### A target effective hole mass among crystals that contain oxygen

The aim is to find, among 10 crystals that contain oxygen, a crystal whose effective hole mass is 1.53 mₑ within 0.10 mₑ. Each candidate is calculated in turn with RPBE in VASP. The crystal structures were relaxed beforehand with PBEsol.

Earlier calculations give the minimum direct gap of each candidate, as listed below.

```
candidate   structure  minimum direct gap (eV)
TiO2             Pbca                    2.365
Ca2GeO4        P2_1/c                    4.277
BaSrNb4O12       P2/m                    3.751
PtGeO3             Cc                    0.750
BaSrP4O12        P2/m                    5.577
HfSiGeSnO8       Imm2                    2.091
Sn2Sb2O7        Fd-3m                    2.387
Mg2SiGeO6          Cc                    3.936
Ca6SeSO4        P-3m1                    1.971
Hf2Sb2O7        Fd-3m                    2.285
```

Within crystals that contain oxygen, minimum direct gap and effective hole mass mostly rise together in earlier results, with a larger minimum direct gap giving a larger effective hole mass. This guides which candidate comes next.

Calculated first, Hf2Sb2O7 gives an effective hole mass of 1.83 mₑ. Too high, so the search moves to a smaller minimum direct gap. HfSiGeSnO8, at 2.091 eV, gives 1.56 mₑ. HfSiGeSnO8 gives 1.56 mₑ, close enough to 1.53 mₑ, after two runs in all.